We now use the chgnet package and CHGNet 0.3.0 to find out at what biaxial strain in the (100) plane the mean nearest-neighbour distance of Na2TiNiO4 (P2/m) comes to 2.097 Å, allowing a tolerance of 0.001 Å. Runs are possible at -0.75, 0, +0.75 and +1.5 %, and at no other settings in between or beyond these.

We begin at +1.5 %, which gives 2.111 Å. So far the value is too high. Since stretching a crystal usually moves its atoms apart, the next setting to try is 0 %, which gives 2.101 Å. A linear estimate from the last two runs points to about -0.60 %. The nearest setting we can use is -0.75 %, and it gives 2.097 Å. At -0.75 % the result is 2.097 Å, which meets the target of 2.097 Å. It took three runs.